Search over share of Te replaced by Se for a set lattice parameter a of PbTe (rock salt)

The question is which share of Te replaced by Se brings the lattice parameter a of PbTe (rock salt) to 6.3611 Å, within 0.0200 Å. Calculations with PBEsol in GPAW 26.7.0 answer it. Runs are possible only at 0, 25, 50, 75 and 100 %.

The search starts at 50 %. The result is 6.2683 Å. Too low. A probe at 100 % is needed to find the direction. It yields 6.0975 Å. Fitting a straight line to the last two points puts the target at about 23 %. The run at 25 %, the nearest option, gives 6.3507 Å. This is within the tolerance. The search ends.

The table lists every run described above, in the order made.

```
share replaced (%)   a (Å)
50                  6.2683
100                 6.0975
25                  6.3507
```